Which of 9 crystals that contain nitrogen has a maximum zone-centre phonon frequency without LO shift of 1921 cm⁻¹, within 50 cm⁻¹? The maximum zone-centre phonon frequency without LO shift is calculated with PET-MAD-S 1.6 in UPET 0.3.1, one candidate at a time. The table lists the mean nearest-neighbour distance of each candidate, taken from earlier calculations.

| candidate | structure | mean nearest-neighbour distance (Å) |
|---|---|---|
| TaN | WC type | 2.2223 |
| Cu2NCl | C2 | 2.0245 |
| AlRuN2 | R-3m | 2.0476 |
| MgSn3C4N8 | R-3m | 1.5276 |
| AlMo4SiN2 | P-6m2 | 2.2965 |
| KLi2BN2 | I4/mmm | 1.8557 |
| ZrHfNbN3 | P3m1 | 2.2378 |
| YAlGaN3 | Imm2 | 2.0837 |
| Ga4B2Sb3N3 | Cm | 2.0038 |

In earlier results for crystals that contain nitrogen, mean nearest-neighbour distance and maximum zone-centre phonon frequency without LO shift mostly move in opposite directions. A candidate with a larger mean nearest-neighbour distance is therefore expected to have a lower maximum zone-centre phonon frequency without LO shift.

The first candidate is Cu2NCl, with a maximum zone-centre phonon frequency without LO shift of 584 cm⁻¹. The result falls short of the target, so a crystal with a smaller mean nearest-neighbour distance follows. MgSn3C4N8, with 1.5276 Å, gives 1922 cm⁻¹. That matches 1921 cm⁻¹ within the tolerance. The search stops after two runs.